The aim is to determine the strain along [001] under uniaxial stress at which the mean nearest-neighbour distance of InPt2P (Pmn2_1) reaches 2.4697 Å to within 0.0010 Å. The question is addressed through calculations with PBEsol in VASP. Runs were possible at -2, -1, 0, +1 and +2 % only, and the discussion below is confined to these settings.

As a starting point, the calculation at 0 % gives 2.4600 Å.

At +2 %, the calculation gives 2.4696 Å. This setting was selected because the preceding value was too low and because stretching a crystal usually moves its atoms apart.

The result agrees with the target of 2.4697 Å to within the tolerance, so no further runs are required.